## Selecting from crystals of space group Imm2 by maximum zone-centre phonon frequency without LO shift

The search covers 12 crystals of space group Imm2. Sought: a maximum zone-centre phonon frequency without LO shift of 561.4 cm⁻¹ within 20.0 cm⁻¹, calculated with PET-OMAD-S in UPET 0.3.1, one candidate per run.

Candidates and their mean nearest-neighbour distance from prior calculations:

| candidate | mean nearest-neighbour distance (Å) |
|---|---|
| BiSbTe2Se | 3.01 |
| GaIn4N5 | 2.08 |
| AlGa2AsP2 | 2.37 |
| Ti2NbMoN2 | 2.04 |
| Zn3Hg2SeS4 | 2.38 |
| AlGa2In2As5 | 2.50 |
| Ta2Nb2VN5 | 2.12 |
| Cd3TeSeS | 2.62 |
| Ga2InSb3 | 2.67 |
| TaNbC2 | 2.25 |
| TaMoC2 | 2.19 |
| Ti3VCN | 2.02 |

Among crystals of space group Imm2, those with a larger mean nearest-neighbour distance have mostly had a lower maximum zone-centre phonon frequency without LO shift in earlier results. The choice follows this trend.

First run on TaMoC2: 611.8 cm⁻¹. A larger mean nearest-neighbour distance should lower the result. Candidate TaNbC2 (2.25 Å) gives 556.5 cm⁻¹. This crystal meets the target within tolerance, found after two runs. End of search.